Problem: which of the 10 crystals that contain gallium has an effective electron mass of 0.243 mₑ, to within 0.010 mₑ? The effective electron mass is calculated with SCAN in GPAW, one candidate at a time. Structural relaxation had been carried out beforehand with PBEsol.

The following table lists the band gap for each candidate, taken from earlier calculations.

\begin{tabular}{lr}
\hline
candidate & band gap (eV) \\
\hline
AlGaO3 (R3c) & 4.6 \\
AlGa3O6 (R3) & 4.0 \\
Ga3AlAs4 (I-42m) & 1.1 \\
Ga3In5Se8 (C2) & 0.7 \\
GaBP2 (P3m1) & 0.6 \\
GaIn2As2P (Cm) & 0.4 \\
Ga2HgS4 (I-4) & 2.1 \\
Ga2In4As3P3 (Cm) & 0.6 \\
Ga2O3 (R-3c) & 3.3 \\
Al2GaBN4 (P3m1) & 4.0 \\
\hline
\end{tabular}

Earlier results suggest that, for crystals that contain gallium, a larger band gap usually comes with a larger effective electron mass, so we choose accordingly.

We begin with GaIn2As2P, which gives 0.033 mₑ. Since the value falls short of the target, we choose a larger band gap: Ga2O3 (3.3 eV), which gives 0.236 mₑ. The result agrees with the target of 0.243 mₑ within the tolerance, so this is the crystal sought.